### Searching films that contain cadmium for a target electron affinity

The task is to find which of 9 films that contain cadmium has an electron affinity of 3.50 eV, within 0.05 eV. The electron affinity is calculated for one candidate at a time, with PBE+D3 in SIESTA.

Earlier calculations supply the band gap. The table gives it for every candidate.

```
candidate          crystal structure    film  band gap (eV)
CdHgTeS(11-20)                   R3m   8.7 Å           1.12
ZnCdTeSe(11-20)                  R3m   6.4 Å           1.64
Cd2PI(11-20)                     R3m   6.5 Å           1.64
CdO(110)                 zinc blende   7.3 Å           0.76
CdSO4(100)                    Pmn2_1   6.6 Å           2.64
CdHgSeS(11-20)                   R3m   8.5 Å           1.22
Cd4SeS3(010)                      Cm   4.2 Å           2.52
MgZn3CdSe5(11-20)                R3m   4.1 Å           2.70
CdS(110)                 zinc blende  10.3 Å           1.75
```

Earlier results for films that contain cadmium show a trend. Those with a larger band gap mostly have a smaller electron affinity. This guides the choice. The rule applies only to films that contain cadmium.

ZnCdTeSe(11-20) is calculated first. Its electron affinity is 3.78 eV. The result is too high. Next comes CdS(110), with a larger band gap of 1.75 eV. Its value is 4.09 eV. Against the rule of thumb, CdS(110) moved the value away from the target. The band gap does not settle everything. The search carries on. Since the result is too high, the search moves to a larger band gap. The candidate Cd4SeS3(010), whose band gap is 2.52 eV, gives 3.51 eV. Result for Cd4SeS3(010): 3.51 eV. It meets the target. The search needed three runs.